Searching crystals of space group R-3m that contain oxygen for a wanted Young's modulus

We search 12 crystals of space group R-3m that contain oxygen for a Young's modulus of 245.36 GPa, within 7.00 GPa, using SevenNet-l3i5 calculations in SevenNet, one candidate after another. Known from earlier calculations, the formation energy of each candidate is given in the following table.

| candidate | formation energy (eV/atom) |
|---|---|
| InCu3O2 | -0.477 |
| Ga3InCd2O8 | -1.581 |
| Zr4SiO10 | -2.923 |
| Zr2Hf2TiO10 | -3.240 |
| Zr4HfO10 | -3.315 |
| InAgO2 | -1.059 |
| Mg2Ga3InO8 | -2.044 |
| ScAuO2 | -2.217 |
| Mg2Al3InO8 | -2.653 |
| Mg5Zn2O7 | -2.300 |
| Mg2Al3GaO8 | -2.763 |
| Mg3Zn4CdO8 | -1.749 |

Among crystals of space group R-3m that contain oxygen, earlier results show that a higher formation energy mostly goes with a lower Young's modulus. We use this to choose the next candidate.

1. We start with Mg2Al3GaO8. Its Young's modulus comes out as 226.77 GPa.
2. Since the result is too low, we pick a crystal with a lower formation energy, namely Zr4SiO10 (-2.923 eV/atom), and get 149.16 GPa.
3. Contrary to the rule of thumb, the result for Zr4SiO10 lies further from the target, which shows that formation energy is not all that matters. We carry on. Since the result is too low, we pick a crystal with a lower formation energy, namely Zr4HfO10 (-3.315 eV/atom), and get 254.37 GPa.
4. From a linear estimate based on the last two results, the target lies near a formation energy of -3.281 eV/atom. We take Zr2Hf2TiO10 (-3.240 eV/atom) and get 247.06 GPa.

That is within the tolerance, so this crystal is the answer, found after four runs.